We set out to find which of 14 crystals of four elements has a mean nearest-neighbour distance of 2.10 Å, within 0.03 Å, calculating the mean nearest-neighbour distance with PBEsol in Quantum ESPRESSO 7.5 for one candidate at a time.

We started from the known mean atomic mass of all candidates, given in the table below.

| candidate | mean atomic mass (u) |
|---|---|
| LiMgPtSn (F-43m) | 86.3 |
| Sr2HfGeO6 (Fm-3m) | 52.2 |
| PdPtSiSn (Pmc2_1) | 112.1 |
| SrTi2SnO6 (Fm-3m) | 39.8 |
| Ca2LiRuO6 (I4/m) | 28.4 |
| Ga2In2As3P (P3m1) | 78.1 |
| BaZrAl2O6 (I-42m) | 37.9 |
| CrFeNiCu (P4mm) | 57.5 |
| CoNi2PdSi4 (Pm) | 49.4 |
| Li2VBiO6 (R3) | 37.0 |
| AuSbTeSe (R3m) | 131.3 |
| Sc4Ga2PtIr (R-3m) | 88.3 |
| Na2In3AgS6 (C2/m) | 57.6 |
| Ta3Nb3CN5 (Cm) | 75.3 |

Among crystals of four elements, a higher mean atomic mass has generally gone together with a larger mean nearest-neighbour distance in earlier results, so the search was steered accordingly.

Our starting point was CrFeNiCu, for which the calculation gave 2.42 Å. The result was too high. We therefore chose a candidate with a lower mean atomic mass, Ca2LiRuO6 with 28.4 u, and obtained 1.99 Å. A straight line through the last two results puts the target at a mean atomic mass of about 35.8 u. Of the remaining candidates, Li2VBiO6 comes nearest with 37.0 u, and it gave 1.92 Å. The calculation for Li2VBiO6 did not follow the rule of thumb and led away from the target, so the mean atomic mass cannot be the whole story. We pressed on with the remaining candidates. As that fell short of the target, Sr2HfGeO6 followed, a crystal with a higher mean atomic mass (52.2 u), and it gave 2.09 Å. With this result the sought crystal had been found, and no further candidates were examined.